The aim is the biaxial strain in the (001) plane giving ZrTiO4 (Pmma) a maximum zone-centre phonon frequency without LO shift of 719 cm⁻¹, within 6 cm⁻¹, found by r2SCAN calculations in the unnamed plane-wave code. Values exist only at -4.5, -3, -1.5 and 0 %, with no intermediate settings.

A first calculation at 0 % yields 676 cm⁻¹. A value below the target at the outermost setting leaves settings on one side only. The next, −3 %, yields 735 cm⁻¹.

A linear estimate places the target at about −2.2 %. The run at the nearest setting, −1.5 %, yields 707 cm⁻¹. The target of 719 cm⁻¹ lies between the results for the adjacent settings −3 % and −1.5 %, neither of which is within the tolerance. The search therefore ends without a match. The nearest result, 707 cm⁻¹, belongs to −1.5 %, and linear interpolation places the target at about −2.1 %.